To find which of 10 crystals that contain gallium reaches a maximum zone-centre phonon frequency without LO shift of 250.77 cm⁻¹ within 20.00 cm⁻¹, the candidates are calculated in turn with PBEsol in Quantum ESPRESSO. Before the search begins, the mean nearest-neighbour distance of each candidate is taken from earlier calculations and listed in the table that follows.

| candidate | mean nearest-neighbour distance (Å) |
|---|---|
| GaInP2 (R3m) | 2.40 |
| Al2GaInO6 (P-3m1) | 1.92 |
| GaAg3 (Cu3Au type) | 2.85 |
| YGa (Cmcm) | 2.80 |
| GaAlN2 (R3m) | 1.91 |
| Ga2CdS4 (spinel) | 2.46 |
| NbGaFe2 (Heusler) | 2.53 |
| AlGaInN3 (Cm) | 1.95 |
| GaTlAg2O4 (P-3m1) | 2.08 |
| ScAl2GaN4 (I-4) | 1.93 |

For crystals that contain gallium, earlier results indicate that the maximum zone-centre phonon frequency without LO shift is mostly lower where the mean nearest-neighbour distance is larger. The search uses this to decide which candidate to try. The first calculation is for Al2GaInO6. Its maximum zone-centre phonon frequency without LO shift comes out as 743.18 cm⁻¹. The last result exceeds the target, so YGa is calculated next, with a larger mean nearest-neighbour distance of 2.80 Å. It gives 205.11 cm⁻¹. To bring the value up, the next candidate should have a smaller mean nearest-neighbour distance. The choice is NbGaFe2, at 2.53 Å, which gives 280.80 cm⁻¹. The search ends here without a match. Judging by the results so far and the rule that guided the search, the wanted crystal should have a mean nearest-neighbour distance between 2.53 Å and 2.80 Å, yet none of the untried candidates falls in that range. The closest result came from NbGaFe2, at 280.80 cm⁻¹.